## Control of the density of MgZnO2 (P4/mmm) by the biaxial strain in the (001) plane

The density of MgZnO2 (P4/mmm) should reach 5.14 g/cm³, within 0.01 g/cm³. The biaxial strain in the (001) plane needed for this is found from PET-OMat-S calculations in UPET. Calculations are available only at the following settings: -1.2, 0, +1.2 and +2.4 %.

The first run, at 0 %, gives 5.08 g/cm³.

The value so far is too low. Since stretching a crystal usually lowers its density, the next run uses -1.2 %, which gives 5.14 g/cm³.

With this value inside the tolerance, the search is complete after two runs.